Finding the biaxial strain in the (010) plane that gives Si3SnO8 (Immm) a chosen volume per atom

PBE calculations in the unnamed plane-wave code are used to find the biaxial strain in the (010) plane at which the volume per atom of Si3SnO8 (Immm) equals 9.037 Å³ to within 0.040 Å³. Runs are available at -3, -1.5, 0, +1.5 and +3 % and at no other settings.

The search opens with a run at 0 %, which gives 9.166 Å³.
The value obtained so far is too high. Since stretching a crystal usually gives it more volume, the next run uses −3 %, which gives 8.738 Å³.
Drawing a straight line through the last two points puts the target near −0.9 %. We run the closest available setting, −1.5 %, and obtain 8.950 Å³.
The target of 9.037 Å³ is bracketed by the results of the adjacent settings −1.5 % and 0 %, and neither result lies within the tolerance. This ends the search without a match. The best available is −1.5 %, with 8.950 Å³, while a straight line between the two results gives about −0.9 % as the setting that would reach the target.